This section describes a search among 10 crystals that contain phosphorus for a minimum direct gap of 1.009 eV, within a tolerance of 0.080 eV. Each candidate was calculated in turn with LDA as implemented in CP2K.

The table below gives the mean nearest-neighbour distance for each candidate, as obtained in earlier calculations.

```
candidate,mean nearest-neighbour distance (Å)
AlPS4 (P222),2.08
Al7SbAs5P (R3m),2.43
ScPO4 (I4_1/amd),1.63
Ca3PN (Pm-3m),2.51
Al2InBP4 (R3m),2.23
Al4Sb2AsP (R3m),2.47
InP (wurtzite),2.53
AlB3P4 (P-43m),2.04
Al3BiAsP (Imm2),2.46
Ga3Sb2P (Imm2),2.44
```

In earlier results for crystals that contain phosphorus, the mean nearest-neighbour distance and the minimum direct gap mostly move in opposite directions, so that a larger mean nearest-neighbour distance goes with a smaller minimum direct gap. We use this to pick candidates.

1. A first calculation for Al7SbAs5P gives 0.841 eV.
2. Since the result is too low, we moved to a smaller mean nearest-neighbour distance and calculated Al2InBP4 (2.23 Å), obtaining 0.347 eV.
3. For Al2InBP4, the value moved away from the target instead of toward it. Clearly the mean nearest-neighbour distance is not the only factor, but the search goes on. Since the result is too low, we moved to a smaller mean nearest-neighbour distance and calculated AlB3P4 (2.04 Å), obtaining 0.974 eV.

This crystal therefore meets the requirement, and no further candidates need to be calculated.